We look for the biaxial strain in the (010) plane that brings the mean nearest-neighbour distance of W3MoSe2S6 (Imm2) to 2.424 Å, within 0.001 Å, using LDA calculations in SIESTA. Runs are possible only at the following settings: -2, -1, 0, +1 and +2 %.

A first run at -2 % yields 2.401 Å. So far the value is too low, and stretching a crystal usually moves its atoms apart. Hence the next run uses 0 %. Result: 2.412 Å. A linear estimate from the last two runs gives about +2.2 %. The next run uses the nearest setting, +2 %, and gives 2.424 Å. That is within the tolerance. The search stops here, after three runs.